# Finding the biaxial strain in the (010) plane that gives W3MoSe4S4 (Pmm2) a wanted density

The task: find the biaxial strain in the (010) plane at which W3MoSe4S4 (Pmm2) has a density of 7.958 g/cm³, to within 0.020 g/cm³. Each run is a PET-OMat-S+D3(BJ) calculation in UPET. The choice is limited to -2, -1, 0, +1 and +2 %, the only settings at which runs can be made.

Start with 0 %: the result is 8.076 g/cm³. Because stretching a crystal usually lowers its density, a value that is too high points to +1 %. That run gives 7.955 g/cm³. This meets the target within the tolerance, and the search ends.